**Finding the biaxial strain in the (100) plane that gives In2Ag2Au3Sn2 (Imm2) a target volume per atom**

Target: a volume per atom of 23.929 Å³ for In2Ag2Au3Sn2 (Imm2), within 0.009 Å³. Setting varied: biaxial strain in the (100) plane. Each run is calculated with SevenNet-0 in SevenNet 0.13.0. Runs are available only at the following settings: -2.25, -1.5, -0.75 and 0 %.

At 0 %, the first run yields 23.972 Å³. It is known that stretching a crystal usually gives it more volume. As the value so far is too high, -0.75 % is the appropriate next setting. It yields 23.926 Å³.

This value is close enough to the target, and the search stops here. By interpolation, the setting for exactly 23.929 Å³ is about -0.701 %.